At which thickness of a film with (101) faces does the band gap of TiO2 (I4_1/amd) come to 2.318 eV, within 0.040 eV? To answer this, PBEsol calculations are run in GPAW at several settings. The calculations start from structures that were relaxed earlier with HSE06. The set of settings for which runs can be carried out is fixed to 3.5, 7, 10.5 and 14 Å.

A first run is made at 3.5 Å. It gives 3.009 eV. With the first run at the edge of the available settings already too high, the search can only continue in one direction. It proceeds to 7 Å, where the result is 2.746 eV.

This is closer, but the target has not yet been reached. The next run continues in the same direction, at 10.5 Å, and gives 2.470 eV. The change was in the right direction but too small. Moving further, to 14 Å, gives 2.306 eV. This result is within the tolerance, so the search ends here.

The table below lists every run described above, in the order in which it was made.

```
thickness (Å),band gap (eV)
3.5,3.009
7,2.746
10.5,2.470
14,2.306
```